Matching a target mean nearest-neighbour distance within a set of crystals that contain titanium

In this exercise, we search 9 crystals that contain titanium for one with a mean nearest-neighbour distance of 2.7060 Å, to within 0.0200 Å. Each candidate is calculated separately with MACE-MPA-0 in MACE.

The following table gives the known mean atomic mass for each candidate.

```
candidate,mean atomic mass (u)
Zr3Ti2O10 (C2/m),35
LiTiCo6C2 (P4/mmm),43
TiNb3C4 (Pm-3m),47
TiNbRe2 (C2/m),128
TiSnPb2O6 (Amm2),68
BaTiAl2O6 (P4/mmm),34
TiFeSb (half-Heusler),75
Sr4ZrHfTi2O12 (I4/mmm),45
BaCaTi2O6 (Amm2),37
```

Among crystals that contain titanium, earlier results show the mean nearest-neighbour distance mostly rising with the mean atomic mass: a higher mean atomic mass usually means a larger mean nearest-neighbour distance. This guides the search.

1. Our first run is for Sr4ZrHfTi2O12, which gives 2.1623 Å.
2. The value is too low, so we choose TiFeSb, which has a higher mean atomic mass of 75 u. The calculation gives 2.5700 Å.
3. Too low. Next is TiNbRe2, whose mean atomic mass is higher, at 128 u. Its result is 2.6923 Å.

We have found it: TiNbRe2, with 2.6923 Å, after three runs.